The goal was to identify which of 13 crystals that contain silicon has a minimum direct gap of 3.99 eV to within 0.20 eV. For this purpose, the minimum direct gap was calculated with PBEsol in the unnamed code, one candidate after another.

Earlier calculations provide the formation energy for each candidate, and these values are collected in the following table.

| candidate | structure | formation energy (eV/atom) |
|---|---|---|
| ThHfSi2O8 | I-4m2 | −3.273 |
| Si14GeSn | P-42m | 0.037 |
| ZrSiO4 | P-3m1 | −2.864 |
| Cd2SiSnP4 | I-4 | −0.150 |
| Si4SnC5 | I-4 | −0.037 |
| Ca3SiSe | P3m1 | −0.828 |
| ZrSi3O8 | P3m1 | −2.877 |
| Si13Ge | R3 | 0.002 |
| Mg3Si2GeP6 | C2 | −0.296 |
| Mg2SiSnO6 | R3 | −2.460 |
| TiSiO4 | I4_1md | −2.872 |
| Sr3Si2Sb4 | C2/c | −0.613 |
| SiSn | zinc blende | 0.141 |

Earlier results for crystals that contain silicon link a higher formation energy to a smaller minimum direct gap in most cases, and this tendency served as a guide in choosing among them. The first candidate, Ca3SiSe, gives a minimum direct gap of 0.74 eV. As the value lies below the target, the search continued with ThHfSi2O8, which has a lower formation energy of −3.273 eV/atom and gives 5.03 eV. A straight line through the last two results puts the target at a formation energy of about −2.680 eV/atom. Of those left, ZrSiO4 comes nearest (−2.864 eV/atom), and it gives 4.06 eV. With agreement within the tolerance, this crystal is the one sought, found after three runs.